The question is at which biaxial strain in the (001) plane the volume per atom of Mg2Zn3O5 (Cm) reaches 11.81 Å³, within 0.01 Å³. Calculations with rigid-ion Morse in LAMMPS 22 Jul 2025 answer it. The available settings are limited to -1.5, -1, -0.5 and 0 %.

We begin with a run at 0 %. This gives 11.84 Å³. At this point the value is too high. The relevant fact is that stretching a crystal usually gives it more volume. This points to -0.5 % as the next setting. The run gives 11.81 Å³. The result lies within the tolerance. The search took two runs in total.